### Which of the films that contain antimony reaches the wanted electron affinity

Target: an electron affinity of 3.54 eV ± 0.04 eV, among 10 films that contain antimony. Each electron affinity is calculated individually with PBE in the unnamed code. Earlier calculations give the following values of mean nearest-neighbour distance for the candidates.

```
candidate           crystal structure                     film  mean nearest-neighbour distance (Å)
Ga3SbAs2(11-20)                  P3m1                    6.3 Å                                2.513
GaInSbAs(11-20)                   R3m                    4.4 Å                                2.560
Al2Ga2SbAs3(11-20)                R3m                    6.2 Å                                2.497
AlGa2In2Sb5(11-20)                R3m                    4.5 Å                                2.700
BiSbSe3(100)                     Pnma                   17.4 Å                                2.722
CaZn2Sb2(10-11)                 P-3m1                    3.5 Å                                2.785
Ga3InSb2As2(11-20)               P3m1                   10.7 Å                                2.562
AlInSbAs(11-20)                  P3m1                   10.9 Å                                2.568
Ga5Bi2Sb3(110)                      –  11 Å, Bi at the surface                                2.686
Al4SbAsP2(11-20)                  R3m                    6.1 Å                                2.412
```

The choice of candidate follows a trend seen in earlier results for films that contain antimony: a larger mean nearest-neighbour distance mostly comes with a smaller electron affinity. The first candidate is AlGa2In2Sb5(11-20), with an electron affinity of 3.79 eV. That is too high, so a crystal with a larger mean nearest-neighbour distance comes next: CaZn2Sb2(10-11), with a mean nearest-neighbour distance of 2.785 Å. It gives 3.57 eV. With this result, the sought crystal is found and the search is complete.